Determination of the pressure at which Li2Se (antifluorite) attains a specified density

Calculations with vdW-DF-cx in VASP 6.6.1 are carried out at several values of the pressure until the density of Li2Se (antifluorite) lies within 0.030 g/cm³ of 3.128 g/cm³. Runs can be performed only at 0, 2, 4, 6 and 8 GPa.

At 0 GPa, the starting point, the result is 2.822 g/cm³. It is known that pressure raises the density. With the current value too low, the appropriate next setting is therefore 2 GPa, giving 2.975 g/cm³. From the last two runs, a linear estimate puts the target at about 4.0 GPa. At 4 GPa, the nearest setting to this, the result is 3.111 g/cm³. The result meets the target within the tolerance, and the search stops here, after three runs.